Task: search 11 crystals of space group Imm2 for a volume per atom of 12.13 Å³ within 0.70 Å³, running PBEsol in VASP for one candidate at a time. Each candidate's mean atomic mass is available from the start:

| candidate | mean atomic mass (u) |
|---|---|
| Mg2Zn2CdO5 | 37.2 |
| Na2LiN3O6 | 15.9 |
| Mn3Te2Se | 83.2 |
| BaSrCuO3 | 56.1 |
| Al6InSb5As2 | 74.0 |
| HfAl2Cu2SnO8 | 43.3 |
| CrW2TeO12 | 46.2 |
| ScAlInN3 | 38.1 |
| Ga2BP3 | 40.5 |
| B3As2P | 35.5 |
| AlIn2P2N | 55.4 |

For crystals of space group Imm2, earlier results show that those with a higher mean atomic mass mostly have a larger volume per atom, so the choice follows mean atomic mass.

The first candidate is BaSrCuO3, with a volume per atom of 15.66 Å³. The result is above the target, so we move to a lower mean atomic mass and take CrW2TeO12, at 46.2 u. Result: 13.31 Å³. By a straight line through the last two points, the target needs a mean atomic mass near 41.2 u. Ga2BP3, with 40.5 u, is closest among the rest and yields 16.86 Å³. The value for Ga2BP3 is further off than before, against the rule of thumb. Mean atomic mass is not all that matters, and the search continues. To bring the value down, we choose a lower mean atomic mass. B3As2P has 35.5 u and gives 12.90 Å³. To bring the value down, we choose a lower mean atomic mass. Na2LiN3O6 has 15.9 u and gives 12.20 Å³. The search ends here: this crystal is the one sought, after five runs.